This search looks for the share of Se replaced by P that gives HfSe2 (CdI2 type) a lattice parameter c of 6.085 Å, to within 0.004 Å. Each run is a PBE+D3(BJ) calculation in the unnamed code. Runs can be made at 0, 5.56, 12.5 and 25 % only.

The first run is made at 25 %. The result is 5.862 Å. A result that is too low at an extreme setting leaves settings on one side only. The search therefore continued with 12.5 %. This run gave 5.951 Å. The last run came closer without reaching the target. The search continues to 5.56 %. This yields 6.074 Å. The value moved toward the target but did not reach it. So 0 % is tried next. It gives 6.085 Å. This is close enough to the target. The search took four runs in all.